The biaxial strain in the (0001) plane at which the mean nearest-neighbour distance of VW2N3 (R32) reaches 2.1560 Å within 0.0020 Å is sought. It is determined by PET-OMat-S calculations with UPET. Only -2.4, -1.2, 0, +1.2 and +2.4 % are supported as settings for new runs.

The first run, at 0 %, gives 2.1450 Å. It is known that stretching a crystal usually moves its atoms apart. With the current value too low, +1.2 % was therefore chosen next, and 2.1555 Å was obtained. The target of 2.1560 Å is thus met within the tolerance, and the search is concluded after two runs.